# The mean nearest-neighbour distance of Na3PS4 (P-42_1c) as a function of the pressure

At which pressure does the mean nearest-neighbour distance of Na3PS4 (P-42_1c) reach 2.341 Å, within 0.003 Å? We answer this with a series of PBEsol calculations in SIESTA. Only the settings 0, 1.5, 3 and 6 GPa were available for the calculations, and any answer must be drawn from them.

The first run, at 0 GPa, gives 2.361 Å.

The value so far was too high. Because pressure usually brings the atoms closer together, the next run used 3 GPa, which gave 2.327 Å.

Following a linear estimate of about 1.8 GPa from the last two runs, we take the closest available setting, 1.5 GPa, which gives 2.343 Å.

That is close enough to the target of 2.341 Å, and the search is complete after three runs.